Search for a wanted minimum direct gap among crystals that contain sulfur

This memo describes a search among 14 crystals that contain sulfur for a crystal whose minimum direct gap is 0.67 eV, within 0.05 eV. Each candidate is calculated in turn with PBE+D3(BJ) in Quantum ESPRESSO 7.5. Each candidate's mean atomic mass is already available and is shown in the table below.

\begin{tabular}{lr}
\hline
candidate & mean atomic mass (u) \\
\hline
Be3CS (P3m1) & 14.22 \\
GaIn3Se2S2 (P3m1) & 79.53 \\
MgSnS2 (I4mm) & 51.78 \\
ZnSnS3 (R-3) & 56.05 \\
Bi2S3 (R-3m) & 102.83 \\
SnS2 (I-42d) & 60.94 \\
In6Te2Se3S (Cm) & 101.09 \\
Ga2In2Se3S (R3m) & 79.76 \\
Sb2S3 (Pnma) & 67.94 \\
InSb3S6 (R3m) & 67.25 \\
MgCdHgS3 (P3m1) & 72.25 \\
CdZnS2 (R3m) & 60.48 \\
Cd3SeS2 (C2) & 80.05 \\
InSb2S4Cl (C2/m) & 65.25 \\
\hline
\end{tabular}

Among crystals that contain sulfur, a higher mean atomic mass has mostly gone together with a smaller minimum direct gap in earlier results, and the search uses this to choose the next candidate.

First, SnS2 is calculated, giving 1.58 eV.

This is too high, so the next candidate has a higher mean atomic mass: In6Te2Se3S, whose mean atomic mass is 101.09 u. It gives 0.34 eV.

From the last two results, a straight line reaches the target at a mean atomic mass of roughly 90.40 u. The remaining candidate closest to this is Cd3SeS2, at 80.05 u, and it gives 0.67 eV.

With this result, the search for a crystal near 0.67 eV is complete.